# Finding the right biaxial strain in the (0001) plane for a chosen mean nearest-neighbour distance in Si (P6_3/mmc)

The question here is which biaxial strain in the (0001) plane brings the mean nearest-neighbour distance of Si (P6_3/mmc) to 2.325 Å, within 0.002 Å. We answer it with PBEsol calculations in VASP. The choice is limited to the settings that can actually be calculated, namely -2.25, -1.5, -0.75 and 0 %.

To begin with, a run at -0.75 % gives 2.337 Å.

Physics gives a clear hint here, since stretching a crystal usually moves its atoms apart. As the value so far is too high, the next step is -1.5 %, which yields 2.326 Å. That is close enough, and the search ends.